# Picking one of the crystals of space group Fddd by its density of states near the Fermi level

We look for a crystal with a density of states near the Fermi level of 0.830 states/eV per atom, within 0.020 states/eV per atom. There are 8 crystals of space group Fddd to choose from. Each candidate is calculated on its own, with PBE in VASP 6.6.1. Earlier calculations provide one more number per candidate, the mean nearest-neighbour distance. See the table.

```
candidate  mean nearest-neighbour distance (Å)
ZrSb2                                   3.1033
HfSi2                                   2.6401
TiGe2                                   2.6412
TiSi2                                   2.5411
ZrGa2                                   2.6537
ZrSn2                                   2.9871
ZrSi2                                   2.6626
ZrAl2                                   2.7052
```

Which candidate comes next? For crystals of space group Fddd, earlier results help. A larger mean nearest-neighbour distance there mostly means a higher density of states near the Fermi level. For ZrGa2, the first candidate, the density of states near the Fermi level is 0.753 states/eV per atom. The result is too low. Next comes a crystal with a larger mean nearest-neighbour distance. We take ZrAl2 (2.7052 Å) and get 0.831 states/eV per atom. The search ends here, after two runs. This is the crystal we looked for.